How the share of Br replaced by Cl was adjusted to set the mean nearest-neighbour distance of CsPbBr3 (Pnma)

We searched for the share of Br replaced by Cl at which CsPbBr3 (Pnma) had a mean nearest-neighbour distance of 3.079 Å, allowing a deviation of 0.004 Å. All runs used PBEsol in VASP 6.6.1. We restricted ourselves to 0, 8.3, 66.7, 91.7 and 100 %, because no calculations could be carried out at any other setting.

We started at 91.7 % and got 2.951 Å. We were below the target and did not yet know the direction, so we tested 8.3 %. The result was 3.078 Å. Since this was close enough to the target of 3.079 Å, no further runs were needed.